Using UPET with PET-OMAD-S, we search for the pressure giving Na2WO4 (spinel) a density of 6.285 g/cm³, within 0.060 g/cm³. Runs can only be done at 0, 5, 10 and 20 GPa.

At 0 GPa, the first result is 5.124 g/cm³. So far the result is too low. Given that pressure raises the density, 5 GPa is the natural next step, and it gives 5.534 g/cm³. A straight line through the last two runs reaches the target at about 14.2 GPa. The nearest available setting is 10 GPa, which gives 5.839 g/cm³. Next, a linear estimate: about 17.3 GPa. The nearest available setting is 20 GPa, and it gives 6.312 g/cm³. That is close enough to the target of 6.285 g/cm³, and the search stops here.